**Screening crystals of space group Cm that contain tellurium for a chosen value of the density of states near the Fermi level**

The question here is which of 10 crystals of space group Cm that contain tellurium has a density of states near the Fermi level of 0.40 states/eV per atom, within 0.01 states/eV per atom. The density of states near the Fermi level is calculated for one candidate at a time with LDA in GPAW 26.7.0. Relaxed structures were taken from a prior step with PBE+D3(BJ).

For all candidates, the known mean atomic mass is given in the following table.

| candidate | mean atomic mass (u) |
|---|---|
| HfSnTeSe3 | 110.29 |
| ZrHf2Te3Se3 | 118.66 |
| PdPt3Te4 | 150.26 |
| AlInTeSe2 | 85.47 |
| Ga2TeSe | 86.50 |
| Ga2Sb2Te5Se | 109.99 |
| AlInTe3 | 104.92 |
| TaNbTe2Se2 | 114.50 |
| ReMoTe4 | 132.09 |
| Cd2SbPTe6 | 114.32 |

Within crystals of space group Cm that contain tellurium, earlier results show that the density of states near the Fermi level is mostly higher where the mean atomic mass is higher. This tendency guides the selection. The first candidate is HfSnTeSe3, with a density of states near the Fermi level of 0.31 states/eV per atom. Next comes TaNbTe2Se2, chosen for its higher mean atomic mass of 114.50 u because the last result was too low, and it yields 0.79 states/eV per atom. Next comes Cd2SbPTe6, chosen for its lower mean atomic mass of 114.32 u because the last result was too high, and it yields 0.40 states/eV per atom. Here the tolerance is met, and this crystal is the one that was looked for.